### Lattice parameter c of Pd4SiGe (P-6m2) as a function of pressure, and where it meets the target

For Pd4SiGe (P-6m2), the aim is to find the pressure at which the lattice parameter c becomes 5.523 Å, within 0.007 Å. This was done with MACE-MPA-0, using MACE 0.3.16. I should say that runs are possible at 0, 3, 6 and 9 GPa and at nothing in between.

The first setting tried was 0 GPa, and it gave 5.668 Å. Up to now the value is too high. It is known that pressure usually shortens the lattice parameters. Following that, the search moves on to 6 GPa, where the result is 5.565 Å. A straight line through the last two runs reaches the target at about 8.4 GPa. The nearest setting available is 9 GPa, which gave 5.526 Å. This result is close enough to 5.523 Å, so no further runs are needed. The search took three runs in total.

I have collected all of these runs in the table below, kept in the order in which they were made.

| pressure (GPa) | c (Å) |
|---|---|
| 0 | 5.668 |
| 6 | 5.565 |
| 9 | 5.526 |